### Biaxial strain in the (010) plane needed for a chosen mean nearest-neighbour distance in Cd4TeS3 (Amm2)

Question: at which biaxial strain in the (010) plane does the mean nearest-neighbour distance of Cd4TeS3 (Amm2) come to 2.5693 Å, within 0.0010 Å? I answer it with Stillinger-Weber calculations in LAMMPS. The available settings are 0, +1, +2 and +3 %, and nothing in between.

Starting point 0 %. Result: 2.5603 Å. So far the result is too low. I know that stretching a crystal usually moves its atoms apart. That points to +1 %, and there I got 2.5697 Å. That is within the tolerance, so I stop here. Interpolating between runs, I expect exactly 2.5693 Å at about +0.96 %.